Goal for PbSe (rock salt): find the thickness of a film with (110) faces at which its surface energy reaches 0.404 J/m², within 0.007 J/m². We calculate this with PBEsol in the unnamed plane-wave code. The available settings are limited to 4.4, 8.7, 13.1 and 17.5 Å, and the answer must be sought among these.

First run at 8.7 Å: 0.366 J/m².

That is too low, and one run doesn't show which way to go, so we tried 4.4 Å next. It gives 0.278 J/m².

Wrong way. A run at 13.1 Å, on the opposite side, gives 0.403 J/m².

This falls within the tolerance of the target, and the search ends after three runs.